# Crystals that contain rhenium: screening by density

This record asks which of 13 crystals that contain rhenium has a density of 6.570 g/cm³, to within 0.400 g/cm³. The density is calculated for one candidate at a time with PBEsol in GPAW.

The table below gives the known mean atomic mass for every candidate.

```
candidate,structure,mean atomic mass (u)
Co2ReSi,Heusler,83
Re2WMoO12,P4mm,53
AlRe3,R-3m,146
Ru2ReSi,Heusler,104
ReW2MoO12,P4mm,53
Mg4GaRe,F-43m,59
Y2Re4Si2BC,C2/m,100
Mg2ReB6,P6/mmm,33
Zr3HfRe8,P3m1,162
BaNaRePbO6,F-43m,65
GaCo2Re,Heusler,93
Cu2IrReN6,R-3,59
ReWS6,P4/mmm,70
```

The choice was guided by earlier results for crystals that contain rhenium: where the mean atomic mass is higher, the density is mostly higher as well.

A first calculation for GaCo2Re returns 12.572 g/cm³.

The value is above the target, so Mg2ReB6 is chosen for its lower mean atomic mass of 33 u. Its result is 6.104 g/cm³.

As the result falls short of the target, the next candidate has a higher mean atomic mass. Re2WMoO12 (53 u) yields 6.538 g/cm³.

That matches 6.570 g/cm³ closely enough, so the search stops after three runs.